### Search over pressure for a target band gap of TiGeO4 (P-4m2)

For TiGeO4 (P-4m2), the question was at which pressure its band gap would equal 1.96 eV, within 0.01 eV. It was answered with PBE calculations run in GPAW. Runs were possible only at 0, 2, 4 and 8 GPa.

The starting point was 4 GPa, where the value came out as 1.91 eV. The result lay below the target, and a second point was needed to find the direction. At 0 GPa the value was 1.86 eV. A straight line through the last two runs reached the target at about 8.0 GPa. The nearest available setting was 8 GPa, which gave 1.96 eV. Since this lay within the tolerance, the search was complete.